Target: a minimum direct gap of 1.5 eV, give or take 0.1 eV. Candidates: 17 crystals that contain gallium. Method: r2SCAN in GPAW, one crystal per run.

Earlier calculations give the volume per atom for each candidate, as follows.

\begin{tabular}{lr}
\hline
candidate & volume per atom (Å³) \\
\hline
Ga4InSb5 (I-4) & 29.90 \\
Al2Ga2AsP3 (Pm) & 21.15 \\
Ga3BiP2 (I-4m2) & 23.82 \\
ScAlGa2O6 (R3) & 9.96 \\
Ga2HgS4 (I-4) & 23.06 \\
SrGaSiH (P3m1) & 18.91 \\
GaAlAs2 (P-4m2) & 22.93 \\
AlGa5N6 (P3m1) & 11.49 \\
AlGa4InAs6 (P3m1) & 23.78 \\
Al3Ga3WO12 (R3) & 9.59 \\
AlGaIn8As10 (Cm) & 27.15 \\
Ga2SeS (Pmn2\_1) & 24.56 \\
Ga4TeSeS2 (Fmm2) & 24.52 \\
Ga2CuAgSe4 (I-4) & 23.42 \\
ZnAlGaSe4 (I-4) & 24.15 \\
Ga2CuAuSe4 (I-4) & 23.29 \\
ScGa5N6 (P3m1) & 12.12 \\
\hline
\end{tabular}

For crystals that contain gallium, earlier results point one way: a larger volume per atom mostly comes with a smaller minimum direct gap. The choice of candidate follows this. The first run, for Ga2CuAgSe4, gives 0.6 eV. The result is below the target, so we move to a smaller volume per atom. SrGaSiH has 18.91 Å³ and gives 1.5 eV. This is the crystal that was sought, with a value matching 1.5 eV.